**BiSCl (Pnma): finding the share of S replaced by Se that gives a chosen lattice parameter c**

For BiSCl (Pnma), the aim is a lattice parameter c of 9.88 Å within 0.09 Å. The share of S replaced by Se is varied, and each setting is calculated with rev-vdW-DF2 in VASP. We were able to run the calculations at 0, 25, 50, 75 and 100 %, and at no other settings.

At 75 %, the starting point, the result is 11.46 Å.

That result is too high. To see which direction lowers it, a second run is made at 25 %, giving 10.20 Å.

Going further in the same direction, to 0 %, gives 9.88 Å.

The result is close enough to the target of 9.88 Å, and the search stops after three runs.